# Finding the biaxial strain in the plane normal to [001] at which Li2S (antifluorite) reaches a chosen volume per atom

This section shows how the biaxial strain in the plane normal to [001] needed for a volume per atom of 15.28 Å³ in Li2S (antifluorite) can be found by calculation. We accept a deviation of 0.05 Å³ and use PBEsol in the unnamed code. The calculations can be carried out only at the following settings: -3, -2, -1.5, -1, -0.5, 0, +0.5, +1, +1.5, +2, +2.5 and +3 %.

To begin with, we try 0 %, and the result is 15.07 Å³.

The current value is too low. From physics we expect the following: stretching a crystal usually gives it more volume. Following this, we continue with +2 % and obtain 15.54 Å³.

A linear estimate from the last two runs places the target near +0.89 %. The closest setting we can use is +1 %, and there the result is 15.30 Å³.

The result, 15.30 Å³ at +1 %, is close enough to 15.28 Å³, and the search ends here after three runs.